## Finding the biaxial strain in the (0001) plane that gives NiPd (R-3m) a set volume per atom

Task: find the biaxial strain in the (0001) plane at which the volume per atom of NiPd (R-3m) reaches 13.450 Å³ within 0.040 Å³, using MACE-MPA-0 calculations in MACE. Runs are possible only at -2, -1, 0, +1 and +2 %.

Start at -2 %, which gives 13.025 Å³. Value too low. Since stretching a crystal usually gives it more volume, next: -1 %, giving 13.207 Å³. A linear estimate puts the target at about +0.3 %, so 0 % is next and gives 13.386 Å³. Right direction, not far enough, so +1 % is next: 13.564 Å³. Neither 0 % nor +1 %, adjacent settings whose results straddle 13.450 Å³, is within the tolerance. The nearer result is that of 0 %, 13.386 Å³, and interpolating between the two gives roughly +0.4 %.

The table lists every run above in order of execution.

```
strain (%)  volume per atom (Å³)
-2                        13.025
-1                        13.207
0                         13.386
1                         13.564
```